## Matching a target elastic constant C33 within a set of crystals of space group P3m1

This page tracks a search through 8 crystals of space group P3m1 for an elastic constant C33 of 339.87 GPa within 10.00 GPa, with each candidate calculated separately in the unnamed code at the r2SCAN+D3(BJ)-ATM level. We start from the mean nearest-neighbour distance of each candidate, which earlier calculations provide, as shown in the following table.

```
candidate  mean nearest-neighbour distance (Å)
ZnSiN2                                    1.77
In2SeS                                    2.58
AlBPN                                     1.77
InBPN                                     1.82
Al3Sb2As                                  2.56
GaBPN                                     1.77
AlGa2As2P                                 2.40
MgZnSeS                                   2.39
```

To pick candidates, we rely on what earlier results for crystals of space group P3m1 show: those with a larger mean nearest-neighbour distance mostly have a lower elastic constant C33.

The search begins with ZnSiN2, at 420.11 GPa.

Because the result is too high, we choose InBPN next, whose mean nearest-neighbour distance of 1.82 Å is larger. Its value is 388.39 GPa.

The target lies below this value. The next crystal should have a larger mean nearest-neighbour distance, and MgZnSeS, at 2.39 Å, is chosen. Its result is 106.62 GPa.

The search ends here without a match. Going by the results so far and the rule that guided the search, the crystal we are after should have a mean nearest-neighbour distance between 1.82 Å and 2.39 Å, but none of the candidates we have not yet tried falls in that range. The closest result came from InBPN, at 388.39 GPa.